Search among films with (100) faces that contain carbon for a crystal with a given electron affinity

The question is which of 9 films with (100) faces that contain carbon has an electron affinity of 3.1 eV, within 0.1 eV. I calculate the electron affinity for one candidate at a time with PBE in Quantum ESPRESSO.

Before starting, I collect the known band gap of each candidate from earlier calculations in a table.

| candidate | crystal structure | film | band gap (eV) |
|---|---|---|---|
| Li2CN2(100) | I4/mmm | 3.7 Å | 3.5 |
| Si5Ge2C(100) | I-4 | 5.3 Å | 0.6 |
| Na4ZrCO6(100) | C2 | 14.0 Å | 2.9 |
| Si3Pb2C5(100) | C2 | 11.2 Å | 0.9 |
| Si2GeC(100) | Pmn2_1 | 6.9 Å | 0.4 |
| Si2CN4(100) | Aea2 | 13.8 Å | 3.8 |
| CaPbB4C4(100) | I422 | 10.8 Å | 0.6 |
| SrCo2SeC(100) | I4mm | 3.6 Å | 0.4 |
| Al2CO(100) | Ima2 | 7.9 Å | 0.3 |

Guide for the search: among films with (100) faces that contain carbon, earlier results show that a larger band gap mostly comes with a smaller electron affinity.

My first calculation is for Si5Ge2C(100). It gives 4.2 eV. Since the result exceeds the target, I choose Na4ZrCO6(100), with a larger band gap of 2.9 eV. It yields 1.5 eV. Since the result falls short of the target, I choose Si3Pb2C5(100), with a smaller band gap of 0.9 eV. It yields 3.1 eV. This crystal is the one I was looking for, so the search ends here.